For MgF2 (rutile), the aim was to find the biaxial strain in the (001) plane at which the strain normal to the plane reaches -0.981 %, to within 0.100 %. The calculations were made with PBE in Quantum ESPRESSO. Please keep in mind that the runs are restricted to -1.6, -0.8, +0.8 and +1.6 %.

The first run, at +0.8 %, gave -0.475 %.

It is known that a crystal that is stretched in a plane usually gets thinner across it. As the value was too high, the next run used +1.6 %, and the result was -0.917 %. With this result the target is met within the tolerance, after two runs.